**Matching a target ionisation energy within films that contain barium**

This search covers 16 films that contain barium. It looks for an ionisation energy of 3.915 eV, within 0.100 eV. Each run is a PBE calculation in CP2K for a single candidate. The calculations used structures relaxed earlier with PBEsol. For each candidate, the band gap was calculated earlier. The table below collects these values.

```
candidate	crystal structure	film	band gap (eV)
BaCO3(100)	C2/m	10.1 Å	3.91
BaMgGe(100)	P4/nmm	4.6 Å	0.27
BaHCl(100)	P4/nmm	8.7 Å	3.59
BaTa2O6(100)	Pbam	9.1 Å	2.80
BaSnPbO4(001)	–	13 Å, Pb at the surface	2.31
BaSrSnO4(001)	–	13 Å, Sr at the surface	2.50
BaTiNi2Sb2(11-20)	R3m	4.3 Å	0.37
BaSr2O3(10-10)	P-3m1	12.8 Å	0.53
BaSrTiO4(100)	I4mm	3.9 Å	2.84
BaCSNCl(010)	P2_1/m	6.9 Å	3.78
BaZn2As2(101)	–	8 Å, As at the surface	0.63
BaSr4O5(010)	Immm	7.8 Å	2.18
BaZn2AsP(101)	–	8 Å, P at the surface	0.71
BaTiAg2Se4(010)	I222	7.5 Å	1.30
BaSrHf2O6(100)	I-42m	11.6 Å	3.75
BaAlSiH(11-20)	P3m1	8.6 Å	0.48
```

Earlier results cover films that contain barium. Within this group, the ionisation energy is mostly higher when the band gap is larger. This trend guides the next choice.

First, BaSr4O5(010) is tried. Its ionisation energy is 3.285 eV. The last result is too low. A crystal with a larger band gap is next. This is BaSrTiO4(100), with a band gap of 2.84 eV. It gives 3.969 eV. This crystal is the one sought. The search ends after two runs.